## Which of the crystals of space group R-3c comes closest to the wanted bulk modulus

The goal is a crystal with a bulk modulus of 118 GPa, within 2 GPa, from among 9 crystals of space group R-3c. Each candidate is computed separately using PET-OMat-S in UPET.

Earlier calculations provide the following formation energy for the candidates.

```
candidate  formation energy (eV/atom)
In2S3                         -0.5267
Al5Co                         -0.0972
Ga2S3                         -0.4759
Al5Ru                         -0.2774
Al5Cu                          0.0090
CrAl5                         -0.0953
Sr3As2                        -1.0870
Co3C                           0.1160
Pd2RuBi3                      -0.0575
```

For crystals of space group R-3c, earlier results indicate that the bulk modulus is mostly higher where the formation energy is higher. This serves as a guide. For the first candidate, Ga2S3, the calculated bulk modulus is 83 GPa. A value below the target calls for a higher formation energy. The choice is Al5Ru, whose formation energy is -0.2774 eV/atom, and its result is 110 GPa. By a linear estimate from the last two results, the target corresponds to a formation energy near -0.2186 eV/atom. Al5Co, with -0.0972 eV/atom, is the closest remaining candidate and gives 117 GPa. This crystal is the one sought, and the search ends.